## Identifying a crystal with a given minimum direct gap among crystals of four elements

We search 12 crystals of four elements for one with a minimum direct gap of 4.485 eV within 0.090 eV, calculating minimum direct gap with r2SCAN in the unnamed code for one candidate at a time. From earlier calculations, the candidates have the following mean nearest-neighbour distances:

| candidate | structure | mean nearest-neighbour distance (Å) |
|---|---|---|
| LuYSc2O6 | P4/mmm | 2.15 |
| HfTi2Pb3O9 | P4/mmm | 2.13 |
| YMg2TaO6 | P4/mmm | 2.13 |
| LaMnBiO | P4/nmm | 2.61 |
| Zn2InCuSe4 | I-42m | 2.45 |
| AlGaSbP | P3m1 | 2.45 |
| MgHfTa2O8 | P2 | 1.95 |
| HfTiPb2O6 | Pmm2 | 2.04 |
| Al2In2As3P | Pm | 2.47 |
| ZnCdHg4S6 | Cm | 2.46 |
| Zn3CdSeS3 | P3m1 | 2.38 |
| GaAgSiSe4 | I-4 | 2.36 |

Candidates are ordered using a trend found earlier for crystals of four elements, in which a larger mean nearest-neighbour distance mostly goes with a smaller minimum direct gap.

The first candidate, Zn3CdSeS3, gives a minimum direct gap of 1.883 eV. The result is too low. Next is a crystal with a smaller mean nearest-neighbour distance: MgHfTa2O8, with 1.95 Å. It gives 4.515 eV. This crystal meets the criterion. The search ends after two runs.